SrCu2N2 (P2/m): the biaxial strain in the (010) plane that gives a wanted in-plane stress

Question: which biaxial strain in the (010) plane gives SrCu2N2 (P2/m) an in-plane stress of -2.69 GPa, to within 0.30 GPa? Runs with SevenNet at the SevenNet-0 level settle it. We can run at -1.5, -0.75, +0.75 and +1.5 % and at no other setting.

First result: 2.38 GPa, at +1.5 %. The value so far is too high. Since more stretching needs more tensile stress, the next setting is +0.75 %, which gives 1.22 GPa.

A straight line through the last two runs reaches the target near -1.78 %. The nearest available setting, -1.5 %, gives -2.66 GPa. This lies close enough to the target of -2.69 GPa, and the search is complete after three runs.